Target: a band gap of 2.55 eV for Ca3P2 (P-3m1), within 0.03 eV. Calculations with GLLB-SC in GPAW 26.7.0 search over strain along [11-20] under uniaxial stress. All crystal structures had first been relaxed with PBEsol. Runs can be made at -2, -1, 0, +1 and +2 % and at no other settings.

The search starts at 0 % and gets 2.19 eV. Too low so far. With a single run the direction is unknown, so +2 % is tried next: 1.85 eV. A straight line through the last two runs reaches the target at about -2.1 %. The nearest available setting, -2 %, gives 2.55 eV. That is close enough to 2.55 eV, within tolerance, so no further run is made.